We look for the biaxial strain in the (001) plane that brings the density of Nb2CN (C2/m) to 7.93 g/cm³, with a tolerance of 0.02 g/cm³, using PET-OMat-S calculations in UPET. The runs are restricted to -4.5, -3, -1.5 and 0 %, and no other settings can be used.

The first run, at 0 %, gives 7.78 g/cm³.

The value so far is too low. Since stretching a crystal usually lowers its density, the next setting should be −1.5 %, which gives 7.94 g/cm³.

The target of 7.93 g/cm³ is met within the tolerance, and the search ends here.

For exactly 7.93 g/cm³, interpolation between the runs gives about −1.41 %.